At what biaxial strain in its plane does the band gap of PdSeO3 (single layer) reach 1.62 eV, to within 0.01 eV? We answer this with calculations using r2SCAN in VASP 6.6.1. The atomic positions and cell shapes come from an earlier relaxation with PBEsol. Only the settings -1.5, 0, +1.5 and +3 % are open to calculation, and no values in between can be tried.

Our first calculation is made at 0 %. It gives 1.48 eV. We are below the target, and one run cannot show the way. A second run, at -1.5 %, gives 1.40 eV. By a straight-line estimate from the two latest runs, we need about +2.6 %. The closest setting is +3 %, which gives 1.62 eV. That is close enough to the target of 1.62 eV, so we stop.